# Tuning the volume per atom of Ru3Mo (P3m1) by strain along [0001] under uniaxial stress

Using r2SCAN in VASP, we looked for the strain along [0001] under uniaxial stress at which the volume per atom of Ru3Mo (P3m1) comes to 14.17 Å³, allowing a deviation of 0.01 Å³. Calculations are available only at 0, +1, +2 and +3 %, so the answer is limited to these settings.

The search began at 0 %, where the value is 14.09 Å³. So far the result is too low. Because stretching a crystal usually gives it more volume, the search continued with +2 % and obtained 14.25 Å³.

By a linear estimate from the last two results the target lies near +1.0 %, so the next run was at +1 %, the closest available, giving 14.17 Å³. This is within the tolerance, which ends the search after three runs.